Here we search for the biaxial strain in the (0001) plane at which the minimum direct gap of SnS2 (CdI2 type) equals 2.19 eV to within 0.02 eV, using r2SCAN+D3(BJ) in VASP 6.6.1. Calculations are only available at the following settings: -2, -1, 0, +1 and +2 %.

At 0 %, the first run gives 2.25 eV. Too high so far. Since one run gives no direction, we add a run at -2 % and get 2.27 eV. We moved away from the target with that step, so we turn around and try +1 %. The result there is 2.18 eV. That is within the tolerance, so the search stops here.